Here is the search for a formation energy of −0.31 eV/atom, within 0.03 eV/atom, among 10 crystals that contain indium. The formation energy was calculated for one candidate at a time, with PBE+D3 in CP2K. Earlier calculations already give us the mean nearest-neighbour distance for every candidate, listed here:

| candidate | structure | mean nearest-neighbour distance (Å) |
|---|---|---|
| GaInSe2 | P6_3mc | 2.5837 |
| LiInO | P4/mmm | 2.1627 |
| AlIn3SbAs3 | R3m | 2.5934 |
| Al2GaInSb2AsP | Cm | 2.5097 |
| KInSe2 | I-42d | 2.7785 |
| CaAl2In2 | Imm2 | 2.8371 |
| GaIn3P4 | P-43m | 2.4655 |
| In3As2P | Imm2 | 2.6052 |
| GaIn2Sb3 | Imm2 | 2.7434 |
| In2CuAgS4 | I-4 | 2.3794 |

Past results for crystals that contain indium show the mean nearest-neighbour distance and formation energy rising together for the most part, with a larger mean nearest-neighbour distance generally meaning a higher formation energy. That shaped the order of the search.

The search began with In2CuAgS4, giving −0.58 eV/atom. That is too low, so the next candidate had a larger mean nearest-neighbour distance: Al2GaInSb2AsP, at 2.5097 Å. It gave −0.25 eV/atom. Drawing a straight line through the two latest results gives about 2.4860 Å for the mean nearest-neighbour distance. GaIn3P4, at 2.4655 Å, is the nearest of the remaining crystals, and its result was −0.29 eV/atom. This crystal fits the target, so no further candidates needed checking.